Finding a crystal with a given ionisation energy among films with (11-20) faces that contain selenium

Which of 13 films with (11-20) faces that contain selenium has an ionisation energy of 5.315 eV, within 0.050 eV? We answer this one candidate at a time. Each calculation uses PBEsol in VASP 6.6.1.

The band gaps below are taken from earlier calculations, one per candidate.

```
candidate          crystal structure    film  band gap (eV)
MgCdSe2(11-20)                  R-3m   3.9 Å          1.237
SnPb4Se5(11-20)                 R-3m   8.6 Å          0.777
Zn5Te3Se2(11-20)                 R3m   8.4 Å          1.742
Cd2TeSe(11-20)                   R3m  11.1 Å          1.145
Cd5SeS4(11-20)                   R3m   8.3 Å          1.594
Mg4TeSeS2(11-20)                P3m1   8.4 Å          2.452
Cd5Se2S3(11-20)                  R3m   8.4 Å          1.538
Cd3TeSeS(11-20)                 P3m1   8.7 Å          1.390
Pb5Te3Se2(11-20)                R-3m   4.5 Å          1.182
MnZnSe2(11-20)                  P3m1   8.1 Å          0.497
Ge2TeSe(11-20)                   R3m   4.0 Å          0.561
Zn2CdTe2Se(11-20)               P3m1   4.3 Å          2.268
Hg5Se4S(11-20)                   R3m   4.3 Å          1.146
```

Earlier results for films with (11-20) faces that contain selenium show a pattern. Those with a larger band gap mostly have a higher ionisation energy. This guides the choice.

The search begins with MnZnSe2(11-20). It gives 5.008 eV. Too low. The next candidate needs a larger band gap. We take SnPb4Se5(11-20), at 0.777 eV. The result is 4.540 eV. SnPb4Se5(11-20) did not behave as expected. Its value moved away from the target. The band gap alone does not decide the result. We continue. Since the value falls short of the target, Zn5Te3Se2(11-20) comes next, with a larger band gap of 1.742 eV. It gives 5.342 eV. This crystal fits. The search is complete after three runs.